Which of these 11 crystals that contain silicon reaches a Young's modulus of 382.61 GPa, to within 10.00 GPa? Candidates were calculated one by one, PET-OMat-S in UPET 0.3.1. Each candidate already has a calculated volume per atom from earlier work. These are the values:

```
candidate   structure  volume per atom (Å³)
SiO2           rutile                  8.05
HfSi3Ge2N8         Cm                  9.95
Ca4Si5Ge3         R3m                 23.28
CoPd5Si2Ge       Amm2                 14.28
Zr7HfSi8           C2                 17.64
NbRu3Si2       P4/mmm                 13.72
CrMoSi2          P2_1                 13.40
TaSi2            Fddd                 14.72
TaW2Si3Ge3       I4mm                 14.86
ZrNbSiB           R3m                 15.72
Ni3PdSi4       P2_1/m                 12.86
```

Previous results for crystals that contain silicon say that a larger volume per atom mostly means a lower Young's modulus, at least within this group. The search relies on that.

1. I started with Ca4Si5Ge3. Result: 99.48 GPa.
2. The result is too low. CrMoSi2, whose volume per atom is 13.40 Å³ and so smaller, gives 246.40 GPa.
3. That is below target. Next is SiO2, with a smaller volume per atom of 8.05 Å³. Result: 471.71 GPa.
4. Fitting a line through the last two results gives a volume per atom of roughly 10.17 Å³. Of the remaining crystals, HfSi3Ge2N8 comes closest with 9.95 Å³, and gives 383.46 GPa.

This crystal meets the target within the tolerance. Total: four runs.